# Selection by effective electron mass among crystals that contain sulfur

Target: an effective electron mass of 0.17 mₑ within 0.01 mₑ, among 13 crystals that contain sulfur. Each candidate is calculated in turn with PBEsol+D3 in SIESTA 5.4.2. Earlier calculations provide the band gap of every candidate, listed below.

| candidate | structure | band gap (eV) |
|---|---|---|
| Mg5Se2S3 | R3m | 2.70 |
| Cd2PbS3 | I-4m2 | 1.33 |
| AlAuS2 | I-42d | 1.11 |
| GaIn3Se3S | P3m1 | 0.33 |
| In2SeS | R3m | 0.43 |
| Zn4S3O | Cm | 0.84 |
| MgCd3Se2S2 | P3m1 | 1.07 |
| Zn4TeS3 | P3m1 | 0.41 |
| Ga2In2Se3S | P3m1 | 0.38 |
| Li6HS2I | C2 | 2.87 |
| Li2CdSnS4 | I-42m | 1.89 |
| Mg2HgSe2S | I-4m2 | 1.27 |
| Mg4CdSe4S | Imm2 | 2.25 |

In earlier results for crystals that contain sulfur, the effective electron mass is mostly larger where the band gap is larger. Candidates are chosen accordingly. For Li6HS2I, the first candidate, the effective electron mass is 0.43 mₑ. The result is too high, so In2SeS follows, with a smaller band gap of 0.43 eV. It yields 0.08 mₑ. The last two results, joined by a straight line, reach the target at a band gap of about 1.06 eV. Of the remaining crystals, MgCd3Se2S2 with 1.07 eV is closest. It gives 0.12 mₑ. A straight line through the last two points calls for a band gap of about 1.87 eV. Li2CdSnS4, whose band gap is 1.89 eV, comes nearest and gives 0.24 mₑ. By a straight line through the last two results, the target lies at a band gap of about 1.41 eV. Cd2PbS3 (1.33 eV) is nearest and yields 0.28 mₑ. With Cd2PbS3, the result moves away from the target despite its band gap. The search proceeds. To bring the value down, AlAuS2 with a smaller band gap (1.11 eV) is calculated next: 0.17 mₑ. The value falls inside the tolerance, so the search stops with this crystal.